Runs with PBEsol in ABINIT determine at which biaxial strain in the (110) plane the volume per atom of HgTe (zinc blende) equals 34.2 Å³, within 0.1 Å³. The search is limited to the settings -3, -2, -1 and 0 %.

We start at 0 % and obtain 34.5 Å³. Because stretching a crystal usually gives it more volume, a result that is too high points to -1 % as the next setting. That run gives 34.2 Å³. With the result inside the tolerance around the target of 34.2 Å³, the search finishes after two runs.